At which share of As replaced by Sb does the mean nearest-neighbour distance of BAs (zinc blende) come to 2.1858 Å, within 0.0100 Å? This is answered by PBEsol calculations carried out in CP2K. Runs are restricted to 0, 25, 50, 75 and 100 %, and no other settings can be used.

Starting at 50 %, the result is 2.1527 Å.

The value is too low. To find which way to go, a run at 75 % is made, giving 2.1837 Å. The target of 2.1858 Å is thus met within the tolerance, and the search is concluded after two runs.